At what biaxial strain in the (0001) plane does the band gap of Na2MgSn (P6_3/mmc) reach 0.456 eV, to within 0.010 eV? We answer this with calculations using mBJ in VASP. The crystal structures used here had been relaxed beforehand with another method, PBEsol. Runs are available only at -3, -1.5, 0, +1.5 and +3 %, and no intermediate settings may be used.

Starting at +3 %, we find 0.534 eV. With the first setting taken from one end of the range, the value it gives is too high, and so the search can only continue in one direction. Moving on to +1.5 %, we obtain 0.488 eV. The straight line through the two latest runs meets the target at about +0.5 %. Taking the nearest available setting, 0 %, we find 0.419 eV. Both neighbouring settings, 0 % and +1.5 %, miss the target of 0.456 eV, one from each side, and neither comes within the tolerance. We therefore take the closer, +1.5 %, with 0.488 eV. A linear estimate between the two results suggests that the target would be met at about +0.8 %, a setting not among those available.